The question is which of 12 crystals that contain copper has a product of resistivity and mean free path of 9.81 ×10⁻¹⁶ Ω m², within 0.20 ×10⁻¹⁶ Ω m². The product of resistivity and mean free path is calculated with PBEsol in VASP 6.6.1, one candidate at a time. Earlier calculations give the volume per atom for every candidate. The table lists them.

| candidate | structure | volume per atom (Å³) |
|---|---|---|
| Cu3AgPt2 | P3m1 | 13.609 |
| Ga4CuIr | I422 | 15.245 |
| Cu3Pd | Cu3Au type | 12.232 |
| NiCu | R-3m | 10.769 |
| AlCoCu | P3m1 | 11.949 |
| Cu5Sn | C2 | 12.992 |
| Cu3Au | Pmm2 | 12.961 |
| AlCu3 | I4/mmm | 11.987 |
| Co2NiCu | P-6m2 | 10.636 |
| NiCu3Pt | P3m1 | 13.157 |
| InCuSn2 | P4/mmm | 22.189 |
| Al2CuRh3 | P4/mmm | 12.935 |

Earlier results for crystals that contain copper show a trend. Those with a larger volume per atom mostly have a larger product of resistivity and mean free path. This guides the choice of candidates.

NiCu3Pt is calculated first. It gives 13.10 ×10⁻¹⁶ Ω m². The last result is too high. A crystal with a smaller volume per atom is next. This is Co2NiCu, with a volume per atom of 10.636 Å³. It gives 7.02 ×10⁻¹⁶ Ω m². The target should lie near a volume per atom of 11.793 Å³, by a straight line through the last two results. AlCoCu has 11.949 Å³, the nearest value left. The calculation gives 9.41 ×10⁻¹⁶ Ω m². Linear estimate: volume per atom of about 12.169 Å³. Nearest remaining candidate: Cu3Pd, at 12.232 Å³. Result: 7.98 ×10⁻¹⁶ Ω m². The step to Cu3Pd went the wrong way. The volume per atom is therefore not the only factor. Since the value is too low, Cu5Sn follows. Its volume per atom of 12.992 Å³ is larger. The calculation gives 9.82 ×10⁻¹⁶ Ω m². The condition is fulfilled by this crystal. No further candidates are examined.